Calculations with PBE in the unnamed plane-wave code were used to determine at which share of Cl replaced by Br the mean nearest-neighbour distance of AgCl (rock salt) came to 2.804 Å, within 0.006 Å. Runs could be performed only at 0, 25, 50, 75 and 100 %.

The first run, at 25 %, gave 2.837 Å. Too high a value had been obtained, and with only one run the direction was unclear. At 75 %, the second run gave 2.894 Å.

Reversing the direction of the last step, a run at 0 % gave 2.806 Å. That value was close enough to 2.804 Å, and no further runs were made. In total the search took three runs.